For Ti8CN3 (P2/m), the strain along [010] under uniaxial stress is sought at which the density equals 4.824 g/cm³ to within 0.007 g/cm³. The runs use PET-MAD-S 1.6 in UPET. Calculations can be done at 0, +1.5, +3 and +4.5 % and at no other setting.

A first calculation at +3 % yields 4.768 g/cm³. It is known that stretching a crystal usually lowers its density. With the current value too low, the search continues at +1.5 %, which yields 4.803 g/cm³. By a linear estimate from the last two runs, the target lies at about +0.6 %. The next run is at 0 %, the nearest available setting, and gives 4.840 g/cm³. No available setting meets the target. The target of 4.824 g/cm³ falls between the results of the neighbours 0 % and +1.5 %, neither of which is close enough, and the nearer one is 0 % at 4.840 g/cm³. Linear interpolation places the target at about +0.6 %.